We search 11 crystals of three elements for a minimum direct gap of 2.85 eV, within 0.20 eV. Each candidate is calculated in turn with PW91 in GPAW. Earlier calculations give the formation energy for each candidate. These values are listed below.

```
candidate,structure,formation energy (eV/atom)
HfSiO4,F-43m,-3.03
Ga2AsP,R3m,-0.38
SrZnF4,P4/mmm,-2.98
YScO3,P3m1,-3.53
SrMgS2,R-3m,-1.78
SrCaF4,R-3m,-3.95
GaAlN2,P-4m2,-0.91
YAlO3,P3m1,-3.07
LaH2F,P6/mmm,-1.68
Zr3HfS8,P-4m2,-1.38
K5AgTe3,P-62m,-0.82
```

Earlier results for crystals of three elements show that those with a higher formation energy mostly have a smaller minimum direct gap. This guides the choice.

A first calculation on Zr3HfS8 gives 0.86 eV.

The result falls short of the target. We move to HfSiO4, with a lower formation energy of −3.03 eV/atom, and get 4.79 eV.

Too high. Next is SrMgS2, whose formation energy is higher at −1.78 eV/atom. The result is 3.04 eV.

This meets the target of 2.85 eV. The search ends here.